This search asks at which share of N replaced by S the lattice parameter c of SiGeN2O (P2_1) reaches 5.65 Å, within 0.02 Å. PBE calculations in CP2K answer it. The data set contains runs at 0, 8.33, 12.5 and 25 % only.

At 0 %, the first calculation yields 5.43 Å. A value that is too low at the outermost setting leaves only one direction open. The search therefore tries 8.33 % next and obtains 5.66 Å. With this result inside the tolerance, the search is complete. By interpolation, the value would be exactly 5.65 Å at about 7.97 %.